Tuning the volume per atom of Ta2WC3 (C2/m) by biaxial strain in the (001) plane

The task is to find the biaxial strain in the (001) plane that brings the volume per atom of Ta2WC3 (C2/m) to 10.76 Å³ within 0.01 Å³. To this end, calculations were performed with PBEsol in the unnamed plane-wave code. The runs are restricted to -1, -0.5, 0, +0.5 and +1 %, and no other settings are available.

The initial run was made at 0 % and produced 10.69 Å³. The value obtained so far is too low. Since stretching a crystal usually gives it more volume, the next run was made at +1 %, which gives 10.83 Å³. A linear estimate from the last two results places the target at about +0.50 %. The run was made at +0.5 %, the closest setting available, and yielded 10.76 Å³. This lies within the tolerance of the target, and the search is concluded after three runs.